# Setting the mean nearest-neighbour distance of TiTaCo6 (P4/mmm) by adjustment of biaxial strain in the (100) plane

Calculations with MACE-MPA-0 in MACE are used to find the biaxial strain in the (100) plane that brings the mean nearest-neighbour distance of TiTaCo6 (P4/mmm) to 2.547 Å within 0.001 Å. Only the following settings can be evaluated: 0, +1.5, +3 and +4.5 %.

The starting point is +3 %. The result there is 2.540 Å. Since the result falls short of the target and the direction is not yet known, a further run is made at 0 %, giving 2.550 Å. A linear estimate from the last two runs places the target near +0.9 %. The run is therefore made at +1.5 %, the closest available setting, and gives 2.547 Å. This satisfies the tolerance, and the search is concluded.